# Worked example: the pressure at which GeSb2Te4 (R-3m) reaches a given density

The task is to find the pressure at which GeSb2Te4 (R-3m) has a density of 9.56 g/cm³, within 0.20 g/cm³. Each trial is a PBE+D3(BJ) calculation in the unnamed code. Only the settings -1, 0, 0.9, 2.1, 4.5, 9, 15, 22.5 and 30 GPa can be computed. Intermediate values are not available.

At −1 GPa the calculation gives 6.37 g/cm³. Our value is too low at this stage. Since pressure raises the density, the next setting to try is 4.5 GPa, and it gives 7.12 g/cm³. A straight line through the last two runs reaches the target at about 22.39 GPa. The nearest available setting is 22.5 GPa, which gives 8.92 g/cm³. From a linear estimate, about 28.90 GPa should hit the target. The closest available setting is 30 GPa, and its result is 9.55 g/cm³. This lies within the tolerance, so we are finished after four runs.